Setting the minimum direct gap of InS (R-3m) by means of number of layers

The target is a minimum direct gap of 1.536 eV for InS (R-3m), with a tolerance of 0.040 eV. The setting varied is the number of layers. Each run uses r2SCAN+D3(BJ)-ATM+SOC in the unnamed plane-wave code. Calculations are available only at 1, 2, 3 and 4 layers.

A first calculation at 1 layer yields 2.280 eV. The first run used an extreme setting. Its value was too high. Only settings on one side remain. The next run uses 2 layers. It gives 1.776 eV. The change was in the right direction but too small. So the search moves on to 4 layers. The value there is 1.443 eV. The results at 2 layers and 4 layers bracket the target. A run at 3 layers lies between them. It yields 1.557 eV. The target of 1.536 eV is reached within the tolerance. The search ends after four runs.